**Finding the strain along [001] under uniaxial stress at which GaInO3 (Cm) reaches a target band gap**

Calculations with PBE0@PBE in GPAW were used to determine the strain along [001] under uniaxial stress at which GaInO3 (Cm) attains a band gap of 3.443 eV, within 0.005 eV. The crystal structures used here had previously been relaxed with PBEsol. Within this study, runs can be made at 0, +1, +2 and +3 % and at no other setting.

At +2 %, the initial calculation yields 3.411 eV. To establish a direction after this too-low value, we calculated at +3 %, obtaining 3.382 eV.

A straight line through the last two runs reaches the target at about +0.9 %. The nearest available setting, +1 %, gives 3.446 eV. Since this result is within the tolerance, no further runs were needed. In total, the search took three runs.